**The pressure at which TiCu (WC type) reaches the wanted mean nearest-neighbour distance**

The question was at which pressure the mean nearest-neighbour distance of TiCu (WC type) reaches 2.615 Å, to within 0.002 Å. I've tried to answer it with PBEsol calculations in VASP. Bear in mind that the only settings available for runs are 0, 1.5, 3 and 4.5 GPa.

I started at 0 GPa, which gave 2.649 Å. So far the value had come out too high. As pressure usually brings the atoms closer together, the sensible next step was 3 GPa, and that run gave 2.625 Å. Fitting a straight line to the last two runs points to about 4.2 GPa. The run at 4.5 GPa, as close to that as the settings allow, gave 2.614 Å. That falls within the tolerance, so no further runs were needed.